A search among crystals that contain sodium for a prescribed Young's modulus

We search 13 crystals that contain sodium for one with a Young's modulus of 46 GPa within 6 GPa, calculating Young's modulus with SevenNet-0 in SevenNet 0.13.0 for one candidate at a time.

Previously calculated volumes per atom for all candidates are as follows.

```
candidate	structure	volume per atom (Å³)
Na2NbVO6	Fm-3m	11.780
Na2MgGeO4	C2/m	10.681
Na6BiSb	P-6m2	30.924
NaAgF3	cubic perovskite	16.415
NaAgS	Pnma	23.755
NaSn2HO5	Cm	13.724
NaCaO2	P4/mmm	13.969
NaLiSc2F8	P2/m	12.157
Na2Li2TeSe	R3m	25.553
Na5CuSb2	R-3m	26.417
NaAgSn	P6_3/mmc	22.365
NaCu3O2	R-3m	14.685
NaLi3H8Cl4O4	C2/m	12.281
```

Earlier results for crystals that contain sodium show that a larger volume per atom mostly accompanies a lower Young's modulus. This trend guides the choice of candidates.

The first calculation, for NaLi3H8Cl4O4, yields 28 GPa.

The result is too low. Next is a crystal with a smaller volume per atom: Na2MgGeO4, with 10.681 Å³. It gives 168 GPa.

Linear estimate: volume per atom of about 12.075 Å³. Among the remaining candidates, NaLiSc2F8 (12.157 Å³) is nearest and yields 43 GPa.

As this result lies within tolerance of the target value, this crystal is the one sought.